Which of 14 crystals of space group I4/mmm has a formation energy of -1.166 eV/atom, within 0.100 eV/atom? The formation energy is calculated with rSCAN in VASP, one candidate at a time. The candidates and their known mean atomic mass:

```
candidate  mean atomic mass (u)
Hf2Ti3N5                  57.06
Sn3Te2S                  107.23
ZrHf2C3                   80.71
BaRu2As2                  97.86
Zr2Hf3O10                 58.53
Hf3Nb2O10                 58.75
HfNi2Si2                  70.41
TiNb2N3                   45.95
NbW2                     153.53
NdAu2Ge2                 136.69
Hf3Ti2O10                 52.75
BaNi2As2                  80.91
NdAu2Si2                 118.87
Sn4PbTe5                 132.00
```

Guide for the choice: in earlier results for crystals of space group I4/mmm, the formation energy was mostly higher where the mean atomic mass was higher. We start with Hf3Nb2O10 and obtain -3.295 eV/atom. The result is below the target. We move to a higher mean atomic mass and take NdAu2Si2 (118.87 u), which gives -0.648 eV/atom. From the last two results, a linear estimate puts the target near a mean atomic mass of 107.10 u. The next candidate is therefore Sn3Te2S, with 107.23 u. It gives -0.257 eV/atom. Against the rule of thumb, the value for Sn3Te2S is further from the target. The mean atomic mass is clearly not the whole story. Since that is too high, ZrHf2C3, with a lower mean atomic mass of 80.71 u, is next. Result: -1.143 eV/atom. It meets the target -1.166 eV/atom, and the search ends with this crystal.